Using Elk with PBE, I determine which of 15 crystals that contain molybdenum has a Fermi velocity of 6.4 ×10⁵ m/s, to within 0.2 ×10⁵ m/s, by calculating one candidate after another. The geometries had been relaxed with PBEsol before I ran these calculations. I use the known mean atomic mass of each candidate, given in this table:

```
candidate	mean atomic mass (u)
TiMoH (Cm)	48.27
TiMoC2 (P-3m1)	41.96
MoB2 (P6/mmm)	39.19
WMoN2 (P3m1)	76.95
TiMoN2 (P-6m2)	42.96
WMo3 (P2/m)	117.92
WMoC (P3m1)	97.27
ZrMoH (Amm2)	62.73
WMo (P2_1/m)	139.90
NiMo (R-3m)	77.32
TaMoN2 (P-6m2)	76.23
MoAs (NiAs type)	85.44
Mo2N (R-3m)	68.64
MoAs (I4_1md)	85.44
Mo2SiC (P-6m2)	58.00
```

Guide for the search: among crystals that contain molybdenum, earlier results show that a higher mean atomic mass mostly comes with a higher Fermi velocity. My first calculation is for TiMoH. It gives 3.6 ×10⁵ m/s. The value is below the target. I move to WMoC, whose mean atomic mass is higher (97.27 u), and obtain 6.4 ×10⁵ m/s. With this crystal the target is met, and I end the search after two runs.